Selecting from crystals of space group P3m1 that contain nitrogen by band gap

The question is which of 10 crystals of space group P3m1 that contain nitrogen comes within 0.10 eV of a band gap of 1.35 eV. Calculations with PBE+D4 in CP2K check one candidate at a time. A prior relaxation with PBEsol supplies the structures used here. The mean atomic mass of each candidate, known beforehand, appears below.

```
candidate   mean atomic mass (u)
GaAlN2                        31
Al3InN4                       31
In6PN5                        66
Al3Ga2InN6                    35
Ga6PN5                        43
Al6PN5                        22
AlGaIn6N8                     56
GaIn2SbN2                     75
AlGaPN                        35
GaAl3N4                       26
```

Earlier results for crystals of space group P3m1 that contain nitrogen show a trend: as the mean atomic mass grows, the band gap mostly falls. This trend steers the choice of the next candidate.

1. We start with In6PN5. Its band gap comes out as 0.00 eV.
2. The value is too low. Next comes Ga6PN5, with a lower mean atomic mass of 43 u, and it gives 0.00 eV.
3. That is too low, so the next candidate has a lower mean atomic mass: GaAl3N4, at 26 u. It gives 3.44 eV.
4. The value is too high. Next comes Al3Ga2InN6, with a higher mean atomic mass of 35 u, and it gives 1.31 eV.

The value falls within the tolerance, which makes this the crystal the search looks for.